### Search among crystals of three elements for a target cohesive energy

The target was a cohesive energy of 4.58 eV/atom, within 0.09 eV/atom, among 11 crystals of three elements. Calculations used AFQMC in the unnamed code, one candidate at a time. All structures were taken from prior relaxations with r2SCAN+D3(BJ). The candidates and their known mean atomic masses are listed below.

```
candidate  structure  mean atomic mass (u)
BiTeI           P3m1                 154.5
TeCO             R3m                  51.9
SnSeS           P2/m                  76.6
SiTeS           Ima2                  62.6
SiSeS           P2/m                  46.4
Si2TeS3           Cm                  46.7
PTeI            P3m1                  95.2
SeCO             R3m                  35.7
CSO              R3m                  20.0
AsTeI           P3m1                 109.8
SbTeI           P3m1                 125.4
```

For crystals of three elements, earlier results indicated that the cohesive energy was mostly lower when the mean atomic mass was higher. Candidates were picked on that basis. First, AsTeI was calculated. Its cohesive energy came out as 2.35 eV/atom. Too low. A lower mean atomic mass was sought, and CSO, at 20.0 u, gave 4.95 eV/atom. The last two results, joined by a straight line, pointed to a mean atomic mass of about 32.8 u. Among the remaining crystals, SeCO was closest at 35.7 u, giving 4.63 eV/atom. The match was found here, after three runs.